# Search among crystals of four elements for a target mean nearest-neighbour distance

We have been working through 15 crystals of four elements to find one with a mean nearest-neighbour distance of 2.358 Å, within 0.040 Å, by calculating the mean nearest-neighbour distance of each candidate in turn with r2SCAN in VASP 6.6.1.

Below, each candidate appears with its mean atomic mass, which was available from the outset.

| candidate | mean atomic mass (u) |
|---|---|
| K2NbVO6 (Fm-3m) | 31.8 |
| Na4ZnCdS4 (I222) | 39.8 |
| AlIn2BN4 (I-4) | 40.4 |
| BePbSeS (Pmm2) | 81.8 |
| GaCd2AgO4 (I-4) | 58.3 |
| Zn3HgSe2S2 (Pmm2) | 77.3 |
| Cd2PbTe2Se (Cm) | 127.7 |
| ZnCd2Co6Si3 (Cmmm) | 60.7 |
| HfW2CN2 (P3m1) | 97.7 |
| SiSbAsO7 (P6_3) | 33.7 |
| TiNbMoSi6 (P2) | 45.0 |
| SiGePb2O8 (C2/m) | 53.6 |
| BaCaPd4Sb4 (I4/mmm) | 109.0 |
| Co2NiPtGe8 (C2/m) | 79.4 |
| Zn7HgTe7Se (Pm) | 101.9 |

Since earlier work on crystals of four elements found that a higher mean atomic mass usually accompanies a larger mean nearest-neighbour distance, the candidates were chosen with this in mind. The search opened with SiSbAsO7, which gave 1.740 Å. As that fell short of the target, BePbSeS followed, a crystal with a higher mean atomic mass (81.8 u), and it gave 2.376 Å. With this result the sought crystal had been found, and no further candidates were examined.